# Volume per atom of TaNbP2 (Imm2) as a function of biaxial strain in the (100) plane

The aim was to find the biaxial strain in the (100) plane for which the volume per atom of TaNbP2 (Imm2) equals 15.510 Å³ within 0.030 Å³. All runs used PBEsol in VASP. Calculations are available only at the following settings: 0, +1, +2 and +3 %.

We began at +3 %, which yields 16.051 Å³.

Because stretching a crystal usually gives it more volume, a value that is too high indicates on which side the target lies. The next run was therefore made at +1 % and yielded 15.684 Å³.

Drawing a straight line through the two most recent runs gives an estimate of about +0.1 %. The nearest setting available is 0 %, which yields 15.503 Å³.

This agrees with the target of 15.510 Å³ within the tolerance, and the search ends after three runs.